# Screening of crystals of space group P6_3mc that contain selenium for a given band gap

Among 16 crystals of space group P6_3mc that contain selenium, a crystal with a band gap of 0.76 eV, within 0.06 eV, is sought. Candidates are calculated one after another with r2SCAN+D3(BJ), using GPAW.

The table below lists the mean nearest-neighbour distance of each candidate, as obtained in earlier calculations.

| candidate | mean nearest-neighbour distance (Å) |
|---|---|
| TiSe2 | 2.546 |
| ZrSeS | 2.602 |
| ZnHgSe2 | 2.491 |
| Ga2SeS | 2.398 |
| GaInSeS | 2.490 |
| Al2TeSe | 2.546 |
| HfTeSe | 2.753 |
| AlSe | 2.445 |
| GaSe | 2.444 |
| MoSeS | 2.444 |
| WTeSe | 2.598 |
| MoTeSe | 2.595 |
| SnSeS | 2.626 |
| ZrTeSe | 2.770 |
| SnSe2 | 2.711 |
| SnTeSe | 2.908 |

Earlier results for crystals of space group P6_3mc that contain selenium show that those with a larger mean nearest-neighbour distance mostly have a smaller band gap. This guides the choice of candidates. For Al2TeSe, the first candidate, the result is 1.26 eV. The result lies above the target. Moving to a larger mean nearest-neighbour distance, the next candidate is SnSe2 (2.711 Å), which gives 0.78 eV. The crystal thus meets the target of 0.76 eV, and the search concludes.